### Finding a wanted minimum direct gap among crystals of two elements

Among 10 crystals of two elements, one with a minimum direct gap of 2.2 eV is sought. The tolerance is 0.2 eV. Candidates are calculated one after the other with G0W0@PBEsol in VASP 6.6.1. Relaxation of the structures was done first, with r2SCAN+rVV10. Each candidate's mean atomic mass is given in the following table.

```
candidate  structure  mean atomic mass (u)
AlN            P-6m2                  20.5
WTe2        P6_3/mmc                 146.3
WSe2        P6_3/mmc                 113.9
Te2C            Pbcn                  89.1
GaN            P-6m2                  41.9
BN             P-6m2                  12.4
MoTe2       P6_3/mmc                 117.0
Te2C            Pa-3                  89.1
WS2         P6_3/mmc                  82.7
BN          P6_3/mmc                  12.4
```

Earlier results cover crystals of two elements. In them, a smaller minimum direct gap usually accompanies a higher mean atomic mass. That trend guides which candidate comes next. The first candidate is Te2C (Pbcn). Its minimum direct gap comes out at 1.7 eV. The result is too low. Next comes WS2, with a lower mean atomic mass of 82.7 u. Its value is 2.3 eV. The match is found. The search ends here, after two runs.